Screening of crystals of four elements for minimum direct gap

Among 14 crystals of four elements, a crystal is sought whose minimum direct gap equals 1.930 eV, within 0.100 eV. Each candidate is calculated in turn with PBE in SIESTA. For each candidate, the formation energy is known from earlier calculations and is given here.

| candidate | formation energy (eV/atom) |
|---|---|
| SnPbBi2O6 (R-3) | -1.224 |
| AlGa2SbAs2 (I-4m2) | -0.314 |
| YSc2In2N5 (Imm2) | -1.153 |
| Ca2Hf3PbO9 (P4/mmm) | -3.072 |
| K2Be2SbAs (P-6m2) | -0.282 |
| Ti2SnPbO6 (P4/mmm) | -2.407 |
| InB2AsN2 (Cm) | -0.117 |
| Mg2Cd2HgTe5 (P3m1) | -0.529 |
| NbPb2BiO6 (Pmm2) | -1.738 |
| Li2CuBr2Cl (P3m1) | -1.344 |
| ZnHgPb6Se8 (P2/m) | -0.526 |
| MgZnAl4O8 (F-43m) | -2.820 |
| MgZnGe2O6 (Cm) | -1.797 |
| LiHf2BiO6 (C2/m) | -2.581 |

Among crystals of four elements, a higher formation energy has mostly gone with a smaller minimum direct gap in earlier results. The choice of candidate follows this.

First in line is YSc2In2N5. Its calculated minimum direct gap is 1.272 eV.

Since the result falls short of the target, the next candidate is NbPb2BiO6, with a lower formation energy of -1.738 eV/atom. Its result is 1.933 eV.

With this value inside the tolerance, the search is complete after two runs.